# Matching a wanted minimum direct gap among crystals of two elements

Which of 9 crystals of two elements has a minimum direct gap of 1.81 eV, give or take 0.20 eV? To answer this, we calculate the minimum direct gap of one candidate after another, using PBEsol in Quantum ESPRESSO. The crystal structures used here had been relaxed beforehand with PBE. We can use the mean atomic mass, which is already known for all candidates, and which the table below lists.

<table>
<tr><th>candidate</th><th>structure</th><th>mean atomic mass (u)</th></tr>
<tr><td>SiO2</td><td>P3_221</td><td>20.0</td></tr>
<tr><td>TiC</td><td>P6_3mc</td><td>29.9</td></tr>
<tr><td>Al2O3</td><td>R-3c</td><td>20.4</td></tr>
<tr><td>Ga6Se7</td><td>P2_1/m</td><td>74.7</td></tr>
<tr><td>CsI</td><td>CsCl type</td><td>129.9</td></tr>
<tr><td>CO2</td><td>P3_221</td><td>14.7</td></tr>
<tr><td>SnO2</td><td>P3_221</td><td>50.2</td></tr>
<tr><td>K3P</td><td>P6_3/mmc</td><td>37.1</td></tr>
<tr><td>GeO2</td><td>P3_221</td><td>34.9</td></tr>
</table>

Among crystals of two elements, earlier results show that the minimum direct gap is mostly smaller when the mean atomic mass is higher, which gives us a sensible order in which to test the candidates. The calculation for CO2, our first candidate, yields 6.19 eV. Because the value is above the target, we look for a higher mean atomic mass and take Ga6Se7 (74.7 u). Its result is 0.71 eV. From the last two results, a linear estimate gives a mean atomic mass of roughly 62.7 u. Among the candidates left, SnO2 is nearest with 50.2 u. The result is 1.84 eV. The search among the crystals is complete, since this one meets the target of 1.81 eV.